Here the target is a density of 10.51 g/cm³ for TaAlCo (Cmmm), within 0.02 g/cm³, and the quantity we vary is the pressure. Calculations are done with PBE in SIESTA 5.4.2. Keep in mind that calculations are available only at 0, 1.5, 3 and 4.5 GPa, so the answer has to be one of these settings.

A first run at 0 GPa gives 10.30 g/cm³. So far the result is too low. Recall that pressure raises the density. Following that, we try 3 GPa next and obtain 10.46 g/cm³. The linear estimate through the last two runs is about 3.9 GPa. At 4.5 GPa, the nearest setting available, the result is 10.54 g/cm³. Neither 3 GPa nor 4.5 GPa gives a result within the tolerance, although the target of 10.51 g/cm³ lies between them and they are adjacent settings. The closest result is the one for 4.5 GPa, namely 10.54 g/cm³. A straight-line estimate between the two places the target at about 3.9 GPa.